**Strain along [110] under uniaxial stress and the transverse strain of LiH (rock salt)**

This section asks one question. What strain along [110] under uniaxial stress gives LiH (rock salt) a transverse strain of −0.127 %, within 0.020 %? Runs with PBE in ABINIT settle it. The available settings are -3, -1.5, +1.5 and +3 %. No others can be used.

We start at −3 %. The result is 0.195 %.

The value so far is too high. It is known that a crystal that is stretched in one direction usually shrinks across it. The next run therefore used −1.5 % and gave 0.109 %.

A linear estimate from the last two runs points to about +2.6 %. We run the closest setting, +3 %, and get −0.221 %.

Drawing a straight line through the last two results gives about +1.7 %. The run at +1.5 %, the nearest setting, yields −0.115 %.

This is close enough to the target of −0.127 %. The search stops here.